### Finding the strain along [1-100] under uniaxial stress that gives Sb3AsSe3 (R3m) a chosen uniaxial stress

At which strain along [1-100] under uniaxial stress does the uniaxial stress of Sb3AsSe3 (R3m) reach -0.367 GPa? We allow a tolerance of 0.070 GPa and find the answer with PBE+D3(BJ) calculations in GPAW. Only the following settings are open to us for calculations: -2.4, -1.2, +1.2 and +2.4 %. Any answer must come from one of these.

To start, we run the calculation at +1.2 %. It gives 0.339 GPa. At this point the result is too high. Here a basic fact helps us: more stretching needs more tensile stress. Following it, we choose -1.2 % for the next run and obtain -0.334 GPa. This is close enough to the target of -0.367 GPa, so the search ends after two runs.